You wanted to know what biaxial strain in the (11-20) plane brings the extinction coefficient at 193 nm of BaO (NiAs type) to 1.36, give or take 0.01. I ran LDA calculations in Elk 10.4.9 to find out. I should mention that the crystal structures were relaxed beforehand with HSE06, not with the method used here. We can run at -2.4, -1.6, -0.8 and 0 %, but not at anything in between or beyond those.

A first calculation at 0 % came out at 1.45.

The first run used a setting at one end of the range, and its result was too high. That leaves only the settings on one side, so I tried -0.8 % next, which gave 1.42.

Fitting a straight line to the last two runs points to about -2.40 %. The run at -2.4 %, as close to that as the settings allow, gave 1.31.

A linear estimate from the last two points puts the target at roughly -1.67 %, so the next run was at -1.6 %, the closest available setting, giving 1.36.

That falls within the tolerance, so no further runs were needed.